At what thickness of a film with (010) faces does the electron affinity of MgZn2O3 (Imm2) reach 4.719 eV, within 0.030 eV? Calculations with PBEsol in VASP 6.6.1 answer this. Only 4.8, 9.7, 14.5 and 19.4 Å are open to calculation.

A first calculation at 4.8 Å gives 4.034 eV. The result is too low, and the first run sat at the edge of the range. So only one direction is left. Running 9.7 Å gives 4.462 eV.

The direction was right, the step too small. Next is 14.5 Å, which gives 4.625 eV. That is closer, yet still short of the target. So we continue to 19.4 Å and get 4.716 eV. This is within the tolerance. The search ends.